My goal was a Debye temperature of 190.3 K for LaZn (CsCl type), within 2.0 K, by adjusting the share of Zn replaced by Mg. I did the calculations in UPET at the PET-MAD-S 1.6 level. Of all the settings, only 0, 25, 50, 75 and 100 % are open to me for runs.

I began with 25 %, which gave 172.2 K.

The value was below the target. Since a single run doesn't show the direction, I made a second one at 0 %, which gave 170.9 K.

Wrong direction. On the other side, at 75 %, I got 191.4 K.

This is close enough to 190.3 K, and the search ended with that run.

From an interpolation between the runs, I'd put the point of exactly 190.3 K at roughly 72.1 %.